## Search over biaxial strain in the (0001) plane for a chosen density of MgBr2 (CdI2 type)

Goal: find the biaxial strain in the (0001) plane that brings the density of MgBr2 (CdI2 type) to 3.925 g/cm³, give or take 0.005 g/cm³. Method: PBE+D3(BJ), code: GPAW 26.7.0. The setup allows runs at -1, -0.5, 0, +0.5 and +1 % and at nothing in between.

We start at 0 % and get 3.867 g/cm³. The current result is too low. It helps to recall that stretching a crystal usually lowers its density. Following that, we moved to −1 %, with a result of 3.923 g/cm³. This is close enough to the target of 3.925 g/cm³, and the search stops after two runs.